### Formation energy among crystals that contain lead

Which of 13 crystals that contain lead has a formation energy of -0.330 eV/atom, within 0.070 eV/atom? The formation energy is calculated with r2SCAN+rVV10 in VASP, one candidate at a time. The mean atomic mass of each candidate is already known and is listed below.

```
candidate	mean atomic mass (u)
ScPbPBr2 (P-6m2)	88.59
Pb8Se7S (Pmmm)	140.15
MgCdPb2O4 (I4mm)	76.89
GePb4C3 (R3m)	117.18
SnPbSe3 (R3m)	112.56
GePb3Se4 (C2/m)	126.26
PbO (zinc blende)	111.60
MgPbSe2 (Cm)	97.36
AgPbSBr (P4/nmm)	106.76
MgCd2Pb3O6 (Imm2)	80.56
Pb2SeS (Amm2)	131.36
GeSn3Pb4 (Cm)	157.19
SnPbF4 (C222_1)	66.98
```

Since earlier results for crystals that contain lead mostly pair a higher mean atomic mass with a higher formation energy, the candidates are chosen accordingly.

A first calculation for MgCdPb2O4 gives -1.447 eV/atom. The value is too low, so we turn to PbO, whose mean atomic mass is higher at 111.60 u. Its result is -0.997 eV/atom. This is too low, so a crystal with a higher mean atomic mass is next: GePb3Se4, with a mean atomic mass of 126.26 u. It gives -0.374 eV/atom. GePb3Se4 meets the target with -0.374 eV/atom, after three runs.